**The mean nearest-neighbour distance across crystals that contain arsenic and the crystal closest to a target**

Out of 10 crystals that contain arsenic, we want the one with a mean nearest-neighbour distance of 2.5618 Å, within 0.0200 Å. Candidates are calculated in turn with optB88-vdW, using CP2K.

The mean atomic mass of each candidate is already known and listed here.

| candidate | structure | mean atomic mass (u) |
|---|---|---|
| GaBSbAs | R3m | 69 |
| SrHg2As2 | R-3m | 128 |
| Ta2Nb2AsP3 | Cm | 89 |
| Pb3As4P2Cl4 | P3m1 | 87 |
| Al3Ga2As5 | R3m | 60 |
| ZnTlAsSe | R3m | 106 |
| YPbAsI2 | P-6m2 | 125 |
| TaAs | rock salt | 128 |
| GaInAsN | P3m1 | 68 |
| B2AsP | P-4m2 | 32 |

We can use what is known for crystals that contain arsenic. In earlier results, those with a higher mean atomic mass mostly had a larger mean nearest-neighbour distance, so that is how we pick.

The first candidate is GaBSbAs, and its mean nearest-neighbour distance comes out as 2.2999 Å. Too low, which points to a higher mean atomic mass. Ta2Nb2AsP3, at 89 u, gives 2.5576 Å. This is the crystal we were after, found after two runs.